At which biaxial strain in the (0001) plane does the density of AlCoAg (P3m1) reach 7.249 g/cm³, within 0.010 g/cm³? We answer this with PBE calculations in VASP 6.6.1. We can run the calculation at 0, +0.8, +1.6 and +2.4 %, but not at any other setting.

We start at +0.8 % and obtain 7.320 g/cm³.

So far the result is too high. It is known that stretching a crystal usually lowers its density. This points to +1.6 % as the next setting, which yields 7.245 g/cm³.

The result is close enough to 7.249 g/cm³, and no further runs are needed.